# Search over biaxial strain in the (0001) plane for a target mean nearest-neighbour distance of GaAlAs2 (R3m)

The task is to find the biaxial strain in the (0001) plane at which GaAlAs2 (R3m) has a mean nearest-neighbour distance of 2.445 Å, within 0.001 Å. The calculations use GFN1-xTB in tblite. Runs are possible only at 0, +1.2, +2.4 and +3.6 %.

The search begins at 0 %, which gives 2.438 Å. So far the value is too low. It is known that stretching a crystal usually moves its atoms apart. This points to +1.2 % as the next setting. The result is 2.445 Å. This meets the target of 2.445 Å. The search took two runs.